For HfNbPb2O6 (P4/mmm), at which strain along [001] under uniaxial stress does the transverse strain come to 0.26 % within 0.03 %? This is settled by PBEsol calculations in the unnamed code. Runs can only be done at -1, -0.5, +0.5 and +1 %. Nothing in between is available.

The first run, at -0.5 %, gives 0.12 %.

Current result too low. Physically, a crystal that is stretched in one direction usually shrinks across it. That points towards -1 %, which returns 0.26 %. That is within the tolerance of the target, so the search stops here after two runs.